Calculations with PBEsol in VASP locate the pressure that brings the minimum direct gap of Mg3SbP (P3m1) to 0.88 eV, within 0.01 eV. The computed data cover only the settings 0, 2, 4 and 6 GPa.

The first run, at 0 GPa, gives 0.71 eV. The next run uses 2 GPa and gives 0.77 eV. It lies on the only remaining side, because the first run, at an extreme setting, was too low. By a straight line through the two latest runs, the target lies at about 5.7 GPa, so 6 GPa is next, giving 0.87 eV. The target of 0.88 eV is thus met within the tolerance.